The task is to find which of 11 crystals that contain antimony has an effective electron mass of 0.682 mₑ, to within 0.020 mₑ. We work through the candidates one by one. The calculations use PBEsol in the unnamed code. For each candidate, the band gap is already known from earlier calculations. The table shows these values.

| candidate | structure | band gap (eV) |
|---|---|---|
| NaSbTe2 | P3m1 | 0.44 |
| Ti2Sb2O7 | Fd-3m | 1.93 |
| Al2GaCd3Sb3Te3 | Cm | 0.62 |
| Al3In3SbAs4P | Cm | 0.64 |
| YBiSbBrO4 | I4/mmm | 0.86 |
| Sb4SeS5 | P2_1/m | 0.99 |
| Sr2MgSb2 | Cmc2_1 | 0.76 |
| Al2SbAs | Pmn2_1 | 0.76 |
| Li2NbSbO6 | R-3 | 2.86 |
| ScAlSb2O6 | R3m | 3.10 |
| Sb2Se5 | P2_1/c | 0.50 |

For crystals that contain antimony, earlier results show that the band gap and the effective electron mass mostly rise together. So a larger band gap points to a larger effective electron mass. I chose candidates with this in mind.

The search begins with Sr2MgSb2. Its effective electron mass is 0.277 mₑ. Since the result is too low, we look for a larger band gap. Li2NbSbO6 has 2.86 eV. Its result is 0.726 mₑ. Since the result is too high, we look for a smaller band gap. Ti2Sb2O7 has 1.93 eV. Its result is 0.682 mₑ. The value is close enough to 0.682 mₑ. This crystal is the answer.